Among 9 nitrogen-doped crystals, a crystal with a substitution energy of 1.287 eV, within 0.300 eV, was sought by calculating the substitution energy of one candidate after another with PBEsol in the unnamed code. Values of the change in volume per atom from earlier calculations are available for all candidates and are given in the table.

```
candidate  crystal structure                     defect  change in volume (%)
La2BiO2               I4/mmm  N-doped, cell of 25 atoms                 1.787
Zn4SiSnO8              F-43m  N-doped, cell of 56 atoms                 0.009
Ge7Pb                   Pmm2  N-doped, cell of 32 atoms                -2.988
Ta3NbO10                Amm2  N-doped, cell of 28 atoms                 1.644
TaNbO5                  P2/m  N-doped, cell of 28 atoms                 0.651
Ti2GaC              P6_3/mmc  N-doped, cell of 32 atoms                -0.653
InAgSe2O8               C2/m  N-doped, cell of 48 atoms                -0.674
Si2Ge2SnC                 Cm  N-doped, cell of 36 atoms                -0.181
CdSnO3                   R-3  N-doped, cell of 40 atoms                 0.334
```

Among nitrogen-doped crystals, a larger change in volume per atom has in earlier results mostly gone with a higher substitution energy, which served as a guide in choosing the next candidate. Starting with N-doped CdSnO3, the calculation gives a substitution energy of 4.725 eV. This is too high, so a crystal with a smaller change in volume per atom is taken next: N-doped InAgSe2O8, with a change in volume per atom of -0.674 %. It gives 4.119 eV. The result lies above the target, and the search moves to a smaller change in volume per atom. For N-doped Ge7Pb (-2.988 %) the calculation yields 1.426 eV. Its result meets the target of 1.287 eV within the tolerance, which identifies it as the crystal sought.